**Finding the biaxial strain in the (001) plane at which Li2AlGaO4 (C2/m) attains a chosen minimum direct gap**

I sought the biaxial strain in the (001) plane at which the minimum direct gap of Li2AlGaO4 (C2/m) reaches 5.72 eV within 0.02 eV, using r2SCAN calculations in VASP. Calculations can be carried out only at the following settings: 0, +1, +2 and +3 %.

My first run used 0 % and gave a value of 5.98 eV. Starting from an extreme setting gave a value that was too high. With every remaining setting on one side, +2 % was tried next, and the result was 5.73 eV. This lies within the tolerance around the target of 5.72 eV, so I ended the search after two runs.